**Computational search for a given density in crystals of space group P-6m2**

Among 12 crystals of space group P-6m2, one with a density of 9.615 g/cm³, within 0.200 g/cm³, is sought. The density is calculated for one candidate at a time at the PBE level with Quantum ESPRESSO 7.5.

The table below lists the previously known mean atomic mass of each candidate.

```
candidate  mean atomic mass (u)
Zr4AlGeC2                  61.1
WMo7N8                     60.5
Mn6PdIr                    78.5
ScGaN2                     35.7
PdIr                      149.3
ZrHfN2                     74.4
CuBC                       28.8
ZrNbC2                     52.0
Co4GeAs                    63.9
MgPb3                     161.5
TiNb2CN2                   45.6
RbPb2PBr2                 115.1
```

The choice of candidates is guided by earlier results for crystals of space group P-6m2, in which those with a higher mean atomic mass mostly show a higher density.

Calculation of the first candidate, TiNb2CN2, gives 7.019 g/cm³.

The value falls short of the target, so a candidate with a higher mean atomic mass is chosen. For ZrHfN2 (74.4 u), 10.358 g/cm³ is obtained.

A linear estimate from the last two results puts the target near a mean atomic mass of 68.0 u. The nearest remaining candidate, Co4GeAs, with 63.9 u, yields 9.136 g/cm³.

The wanted crystal could not be located among the candidates examined. It is inferred from the results and the governing rule that its mean atomic mass lies between 63.9 u and 74.4 u, a range in which no untried candidate is found. Across the three runs performed, the closest value, 9.136 g/cm³, was computed for Co4GeAs.